Among 12 films with (100) faces that contain oxygen, we look for one whose ionisation energy equals 5.2 eV within 0.1 eV. SIESTA calculates the ionisation energy at the WC level for one candidate at a time. The crystal structures come from an earlier relaxation with PBEsol. Earlier calculations supply the band gap for every candidate. The table collects these values.

<table>
<tr><th>candidate</th><th>crystal structure</th><th>film</th><th>band gap (eV)</th></tr>
<tr><td>TiCrO4(100)</td><td>Pmn2_1</td><td>5.8 Å</td><td>0.271</td></tr>
<tr><td>GaPO4(100)</td><td>I-4</td><td>9.9 Å</td><td>3.268</td></tr>
<tr><td>Y10S2O13(100)</td><td>–</td><td>11 Å, S at the surface</td><td>2.173</td></tr>
<tr><td>MgZn2O3(100)</td><td>Cmc2_1</td><td>9.7 Å</td><td>2.036</td></tr>
<tr><td>HfO2(100)</td><td>Pca2_1</td><td>10.4 Å</td><td>4.063</td></tr>
<tr><td>SrHf2PbO6(100)</td><td>I-42m</td><td>11.4 Å</td><td>2.947</td></tr>
<tr><td>MgSiO3(100)</td><td>C2/m</td><td>10.3 Å</td><td>3.091</td></tr>
<tr><td>AlInO3(100)</td><td>C2/m</td><td>6.3 Å</td><td>2.572</td></tr>
<tr><td>MgTaNbO6(100)</td><td>P-42_1m</td><td>9.5 Å</td><td>2.749</td></tr>
<tr><td>Ca4As2O(100)</td><td>I4/mmm</td><td>9.0 Å</td><td>1.106</td></tr>
<tr><td>ZnO(100)</td><td>P4_2/mnm</td><td>5.5 Å</td><td>1.739</td></tr>
<tr><td>HfTiO4(100)</td><td>C2/m</td><td>15.2 Å</td><td>2.171</td></tr>
</table>

The choice draws on earlier results for films with (100) faces that contain oxygen: where the band gap is larger, the ionisation energy is mostly higher as well. First, SrHf2PbO6(100) yields 5.6 eV. To bring the value down, we pick a crystal with a smaller band gap, MgTaNbO6(100) at 2.749 eV. It gives 7.8 eV. The value for MgTaNbO6(100) goes the wrong way despite its band gap. The rule of thumb has limits, and the search carries on. To bring the value down, we pick a crystal with a smaller band gap, Ca4As2O(100) at 1.106 eV. It gives 2.6 eV. The straight line through the two latest results hits the target near a band gap of 1.928 eV. MgZn2O3(100), at 2.036 eV, is the nearest remaining choice and returns 6.4 eV. A linear estimate places the target at about 1.742 eV in band gap, so we run ZnO(100), whose band gap of 1.739 eV is nearest. The result is 5.3 eV. That result matches the target within the tolerance, and this crystal is the one the search looks for.